**Tuning the work function of Al3Cu (Cu3Au type) by thickness of a film with (111) faces**

For Al3Cu (Cu3Au type), which thickness of a film with (111) faces gives a work function of 3.942 eV, within 0.010 eV? Each run is a PBE calculation in VASP. Structures: relaxed first with PBEsol, a separate method. The calculations can be done at 4.5, 6.7, 9 and 11.2 Å and at no other setting.

Start at 9 Å. Result: 4.035 eV. A second run is needed to find the direction, since the value is too high. At 11.2 Å it gives 3.942 eV. This lies within the tolerance. The search ends.